## Finding the share of Pt replaced by Li at which AgAu2Pt3 (C2) reaches the wanted lattice parameter c

Using PBEsol in the unnamed plane-wave code, I looked for the share of Pt replaced by Li that brings the lattice parameter c of AgAu2Pt3 (C2) to 4.8373 Å, to within 0.0020 Å. I should say that runs are possible at 0, 5.56, 8.33 and 16.67 % and at nothing in between.

The first run was at 5.56 %, with a result of 4.8403 Å. This is above the target, but a single run doesn't show which way to move. A second run at 8.33 % gave 4.8420 Å. The linear estimate from the two latest runs is about 0.7 %. At 0 %, the nearest setting available, the result was 4.8324 Å. The two neighbouring settings 0 % and 5.56 % give results on either side of 4.8373 Å, and neither is within the tolerance. The better of them is 5.56 %, with 4.8403 Å. A straight line between the two results meets the target at about 3.4 %, which falls between the available settings.